This search looked for the strain along [100] under uniaxial stress at which Ga4Sb2AsP (P1) had a volume per atom of 26.10 Å³, within 0.02 Å³. All runs used PET-OMat-S in UPET. Calculations were possible only at 0, +0.75, +1.5 and +2.25 %, so the search was restricted to these settings.

At 0 %, the first calculation gave 26.00 Å³. The value at that point was too low. Since stretching a crystal usually gives it more volume, the next run used +0.75 %, which gave 26.11 Å³. This met the requirement, and no further runs were made. By interpolating between the runs, we estimated that exactly 26.10 Å³ lay at about +0.682 %.